## Search over biaxial strain in the (0001) plane for a set volume per atom of SnSiO4 (P6_3)

Search for the biaxial strain in the (0001) plane that brings the volume per atom of SnSiO4 (P6_3) to 19.272 Å³, within 0.060 Å³, using PBE calculations in GPAW 26.7.0. Calculations are limited to the settings -3, -2, -1 and 0 %.

Run 1, at 0 %, gives 19.789 Å³. -1 % next, because the value is too high and stretching a crystal usually gives it more volume. Result: 19.468 Å³. The last two runs, joined by a straight line, meet the target at roughly -1.6 %. Using -2 %, the nearest available, gives 19.152 Å³. Result: no setting found. -2 % and -1 % bracket the target of 19.272 Å³ but both miss it by more than the tolerance, and no setting lies between them. Best is -2 % (19.152 Å³). Linear estimate for the target: about -1.6 %.